The question here is which of 8 crystals that contain bismuth has a formation energy of -0.304 eV/atom, within 0.010 eV/atom. The formation energy is calculated with rVV10 in the unnamed code, for one candidate at a time.

The candidates are listed below together with their mean atomic mass, which is known already.

| candidate | structure | mean atomic mass (u) |
|---|---|---|
| Hg3Bi2S2Cl8 | C2/m | 91.16 |
| GeBi2Sb2Se7 | P3m1 | 107.24 |
| BiSb3Te2Se4 | Cm | 114.53 |
| Bi4Te5Se | Cm | 155.29 |
| GeBi2Se4 | R3m | 115.21 |
| GeBi2Sb2S7 | P3m1 | 79.88 |
| Ge2BiSbTe5 | R3m | 123.78 |
| Ga2BiI | P3m1 | 118.83 |

For crystals that contain bismuth, earlier results suggest a simple guide: a higher mean atomic mass usually comes with a higher formation energy. The choice of candidates follows this rule.

Taking Ga2BiI as the first candidate, we obtain a formation energy of -0.158 eV/atom. To bring the result down, a crystal with a lower mean atomic mass is chosen, namely BiSb3Te2Se4 at 114.53 u, and it yields -0.244 eV/atom. The value is above the target, and the next candidate is therefore Hg3Bi2S2Cl8, whose mean atomic mass of 91.16 u is lower. Its result is -0.888 eV/atom. Being too low, this points towards a higher mean atomic mass. The candidate GeBi2Sb2Se7, with a mean atomic mass of 107.24 u, gives -0.309 eV/atom. The value lies within the tolerance, so this is the crystal the search was meant to find.